**Matching a desired ionisation energy within a set of films that contain selenium**

Which of 12 films that contain selenium reaches an ionisation energy of 5.52 eV, within 0.05 eV? To answer this, I computed the ionisation energy of one candidate at a time with PBEsol in GPAW. Table 1 lists the band gap of each candidate, taken from earlier calculations.

```
candidate          crystal structure                    film  band gap (eV)
ZnSe(10-10)                 wurtzite                  13.8 Å           1.60
CdSe(110)                zinc blende                   8.6 Å           1.35
Ga2Se3(0001)                  P6_122                  16.0 Å           0.96
Pb3TeSe2(110)                   P2/m                   3.8 Å           0.24
GeSn2Te2Se(11-20)               P3m1                   4.3 Å           0.79
PdSeS(010)                P2_12_12_1                   5.8 Å           0.73
GeSnTeSe(010)                    R3m                   8.4 Å           0.56
Zn2HgTe2Se(11-20)               P3m1                   6.4 Å           1.40
AgAuSe2(010)                       –  8 Å, Ag at the surface           0.17
InCdAgSe3(010)                    Cm                   8.5 Å           1.08
ZnCd2SeS2(100)                  Imm2                   4.1 Å           2.16
Zn2Cd2TeSe3(010)                  Cm                   6.3 Å           1.80
```

Among films that contain selenium, a larger band gap has in earlier calculations mostly gone together with a higher ionisation energy, and I relied on this to choose the next candidate.

1. My first calculation was for CdSe(110), giving 5.70 eV.
2. That is too high. Moving to a smaller band gap, I calculated InCdAgSe3(010), whose band gap is 1.08 eV, and found 5.53 eV.

This crystal is therefore the one I was looking for.